**Density across crystals that contain gallium: locating a wanted value**

Which of 12 crystals that contain gallium has a density of 3.77 g/cm³, within 0.09 g/cm³? We answer this by calculating the density with PBEsol+D3(BJ) in GPAW, one candidate after the other. For every candidate, the mean atomic mass is known beforehand and given below.

```json
[
  {"candidate": "Al2GaP3", "structure": "P3m1", "mean atomic mass (u)": 36},
  {"candidate": "Ga3Sb2As", "structure": "P-4m2", "mean atomic mass (u)": 88},
  {"candidate": "Al2GaAsP2", "structure": "P3m1", "mean atomic mass (u)": 43},
  {"candidate": "Ga2Cu2TeS3", "structure": "C2", "mean atomic mass (u)": 61},
  {"candidate": "Ga4TeSe2S", "structure": "P3m1", "mean atomic mass (u)": 75},
  {"candidate": "Al4Ga2As5P", "structure": "P3m1", "mean atomic mass (u)": 54},
  {"candidate": "GaBP2", "structure": "P3m1", "mean atomic mass (u)": 36},
  {"candidate": "GaSe", "structure": "R3m", "mean atomic mass (u)": 74},
  {"candidate": "Al2GaAs3", "structure": "P3m1", "mean atomic mass (u)": 58},
  {"candidate": "GaInO3", "structure": "R-3", "mean atomic mass (u)": 47},
  {"candidate": "Al2GaSb3", "structure": "P3m1", "mean atomic mass (u)": 81},
  {"candidate": "AlGa2InP4", "structure": "P-42m", "mean atomic mass (u)": 51}
]
```

In earlier results for crystals that contain gallium, the density has mostly been higher where the mean atomic mass is higher, so the mean atomic mass serves as a guide for picking candidates.

Our first calculation, for Ga2Cu2TeS3, gives a density of 5.14 g/cm³.

The target lies below this result, so the search continues with GaBP2, which has a lower mean atomic mass of 36 u. It yields 3.82 g/cm³.

This crystal therefore meets the target of 3.77 g/cm³, and the search is complete after two runs.